**Selection from crystals of space group I4/mmm that contain sulfur by density**

The density was to come to 3.96 g/cm³, within 0.08 g/cm³, for one of 10 crystals of space group I4/mmm that contain sulfur. The candidates were calculated singly with vdW-DF-C09 in SIESTA.

Known values of the mean atomic mass for the candidates were as follows:

```
candidate,mean atomic mass (u)
HgGe4S5,65
Sn5Te4S,114
CdGe4S5,56
Cd5Te4S,110
Mg5Te4S,66
CdSn4S5,75
Ca2Fe2S2OF2,34
W2S5O,68
CaGe4S5,49
ZnGe4S5,52
```

Earlier results for crystals of space group I4/mmm that contain sulfur showed that those with a higher mean atomic mass mostly had a higher density. This guided the choice of candidates.

W2S5O came first and gave a density of 4.94 g/cm³. Since the value exceeded the target, CaGe4S5, with its lower mean atomic mass of 49 u, was taken next, giving 3.98 g/cm³. That result was within the tolerance, and the search among the crystals ended with this one.